A wanted change in volume per atom sought among point defects in crystals that contain selenium

Among 16 point defects in crystals that contain selenium, one with a change in volume per atom of 4.96 %, within 0.20 %, is sought. The change in volume per atom is calculated for one candidate after another with PBE+D3(BJ) in GPAW 26.7.0. Values of the distance to the site's neighbours, obtained in earlier calculations, are given for each candidate in the following table.

```
candidate  crystal structure                                                                defect  mean distance to neighbours (Å)
Mo2TeSe2S               P3m1  Cl-doped, +1.6% biaxial strain in the (0001) plane, cell of 24 atoms                           2.4810
MoSeS                  P-6m2                                             P-doped, cell of 24 atoms                           2.4274
NbSeS                  P-6m2                                            Ta-doped, cell of 24 atoms                           2.4748
Pt2Te2SeS               P3m1                                             P-doped, cell of 24 atoms                           2.4793
W3SeS5                    Cm                                            Nb-doped, cell of 27 atoms                           2.4645
WMoSe4                  C2/m                                            Bi-doped, cell of 24 atoms                           2.7576
VSbSe4                 P-6m2                                            Ti-doped, cell of 24 atoms                           2.5785
Mo2Te2SeS               P3m1                                             P-doped, cell of 24 atoms                           2.4424
Hf2SeS3                 P3m1  Nb-doped, −1.5% biaxial strain in the (0001) plane, cell of 24 atoms                           2.4955
ZrHfSeS3                P3m1                                            Te-doped, cell of 24 atoms                           2.8634
NbWTe2Se2               P3m1                                             V-doped, cell of 24 atoms                           2.5958
HfSe2              CdI2 type                                                                 25% P                           2.5899
ZrWSe2S2                P3m1                                                                25% Cl                           2.6109
TaWSe2S2                P3m1                                            Cr-doped, cell of 24 atoms                           2.4285
TaMoSe2S2              P-6m2                                             V-doped, cell of 24 atoms                           2.4833
NbWSe2S2               P-6m2                                                                25% Br                           2.6309
```

Among point defects in crystals that contain selenium, a larger change in volume per atom is mostly seen where the distance to the site's neighbours is larger, according to earlier results. This guides the selection.

1. The search starts with HfSe2 with 25% P, giving −6.64 %.
2. The value lies below the target. The next candidate, Bi-doped WMoSe4, has a larger distance to the site's neighbours (2.7576 Å) and yields 5.07 %.

The crystal sought is thus found after two runs.